The question here is which of 10 crystals that contain silver reaches a band gap of 1.7 eV, give or take 0.1 eV. We calculated the band gap one candidate at a time, using B3LYP in VASP. The geometries were relaxed first, using r2SCAN, and then kept fixed for these calculations.

Here is the mean atomic mass of each candidate, which is known before the search starts.

```
candidate,structure,mean atomic mass (u)
ZnAg2GeTe4,I-4,108
Ag2SO4,Fddd,45
AgGaS2,I-42d,60
LaAgO2,R-3m,70
Ag5Cl4F,I4/mmm,70
Ag5Br4F,I4/mmm,88
AlGaAg2S4,I-4,55
Ag5I4F,I4/mmm,107
CuAgSb2S4,Pmn2_1,68
AlAgS2,I-42d,50
```

Our choice was guided by earlier results for crystals that contain silver, where those with a higher mean atomic mass mostly have a smaller band gap.

First we calculated CuAgSb2S4: 2.1 eV. The value is above the target, so we picked LaAgO2, which has a higher mean atomic mass (70 u). Its result is 4.7 eV. This goes against the rule of thumb: LaAgO2 takes us further from the target. Clearly the mean atomic mass does not decide everything, so we continued. To bring the value down, the next crystal needed a higher mean atomic mass. I took ZnAg2GeTe4, with 108 u, and the result was 1.1 eV. The linear estimate from the last two results is a mean atomic mass of about 102 u. We chose Ag5I4F, the nearest of those left at 107 u, and got 1.7 eV. Since this is within the tolerance of the target, we can stop here.